SiO2 (P4_2/mnm): finding the share of Si replaced by Hf that gives a chosen lattice parameter c

The question is which share of Si replaced by Hf gives SiO2 (P4_2/mnm) a lattice parameter c of 3.068 Å, to within 0.030 Å. I answered it with r2SCAN calculations in VASP. Runs are only available at 0, 25, 50, 75 and 100 %.

First run at 25 %, result 2.841 Å. That falls short, and the direction isn't clear from one run. At 75 % I get 3.088 Å. That is within the tolerance, so the search stops here.